The strain along [110] under uniaxial stress is sought at which the mean nearest-neighbour distance of BaZrO3 (cubic perovskite) comes to 2.296 Å, within 0.001 Å. The mean nearest-neighbour distance is calculated with SevenNet-0 in SevenNet. Restriction: the setting is limited to -2.4, -1.6, -0.8 and 0 %.

First run, at 0 %: 2.304 Å.

The value is too high. Given that stretching a crystal usually moves its atoms apart, the appropriate next setting is -0.8 %. The run with -0.8 % gives 2.296 Å.

The target is 2.296 Å, and this result is within the tolerance. Total: two runs.